Among 12 crystals that contain aluminium, I look for one with a mean nearest-neighbour distance of 2.65 Å, within 0.03 Å, calculating one candidate at a time with MACE-MPA-0 in MACE. The table below lists the mean atomic mass of each candidate, which is already known.

\begin{tabular}{lr}
\hline
candidate & mean atomic mass (u) \\
\hline
Al3Cu (R-3m) & 36 \\
La2LuAlO6 (P4/mmm) & 58 \\
Sc3Al2N5 (I4/mmm) & 26 \\
AlGa4InAs6 (P3m1) & 73 \\
AlGa2BP3N (Pm) & 36 \\
GaAlN2 (P-6m2) & 31 \\
TiAlPt2 (P4/mmm) & 116 \\
Al2Ga3InN6 (Cm) & 38 \\
MnAlNiSi (F-43m) & 42 \\
ScAl2BiO6 (R32) & 40 \\
Ca4AlGa3Si4H4 (P3m1) & 32 \\
Ti2TaAl3 (Pmmm) & 60 \\
\hline
\end{tabular}

I let earlier results for crystals that contain aluminium guide the choice. In those, the mean nearest-neighbour distance is mostly larger where the mean atomic mass is higher. MnAlNiSi goes first, at 2.46 Å. Too low, so I move to a higher mean atomic mass. La2LuAlO6 has 58 u and comes out at 2.11 Å. La2LuAlO6 goes the wrong way, contrary to the rule of thumb. The mean atomic mass alone does not decide the result. Since the result lies below the target, I pick TiAlPt2, whose mean atomic mass is higher at 116 u. It gives 2.67 Å. This meets the target 2.65 Å within the tolerance, and the search ends with this crystal.